**Matching a wanted volume per atom within crystals that contain silicon**

This search goes through 9 crystals that contain silicon looking for a volume per atom of 17.82 Å³, within 0.60 Å³. We run SCAN in GPAW on one candidate at a time. Here is the mean atomic mass of each candidate, which we already know:

```
candidate  structure  mean atomic mass (u)
Si3GeO8           C2                    24
CoNiSiGe        Pmm2                    55
SiGe15          P3m1                    70
Si3Ge5         P-43m                    56
Si3Sn5         P-43m                    85
MoSi2         I4/mmm                    51
SiSn            P3m1                    73
SiGeO4          Cmmm                    27
ZrSiO4         F-43m                    31
```

Previous calculations on crystals that contain silicon show a pattern: where the mean atomic mass is higher, the volume per atom is mostly larger as well. This steers our choice.

Our first calculation, for CoNiSiGe, gives 11.72 Å³.

The result is below the target, so the next pick has a higher mean atomic mass. That is SiSn, with 73 u, and it gives 26.93 Å³.

The straight line through the last two results reaches the target at a mean atomic mass of about 62 u, so Si3Ge5, with 56 u, is next. It comes out at 21.64 Å³.

After three runs, we have not found the crystal we were looking for. The results and the search rule point to a mean atomic mass between 55 u and 56 u, aiming at 17.82 Å³, yet no candidate left to try has a value there. Of everything computed, Si3Ge5 came closest with 21.64 Å³.